Using PBE in Quantum ESPRESSO, we look for the biaxial strain in the (111) plane that gives SrTiO3 (cubic perovskite) a density of 4.850 g/cm³, within 0.010 g/cm³. We are restricted to the settings -1, 0, +1 and +2 %, since these are the only ones for which calculations can be run.

A first calculation at 0 % yields 4.988 g/cm³. The value so far is too high. Since stretching a crystal usually lowers its density, the next setting lies on the side that corrects this, and it is +1 %. It gives 4.919 g/cm³.

Drawing a straight line through the last two results, we expect the target at about +2.0 %. The closest setting we can use is +2 %. It gives 4.851 g/cm³. The target of 4.850 g/cm³ is thus met within the tolerance, and the search ends.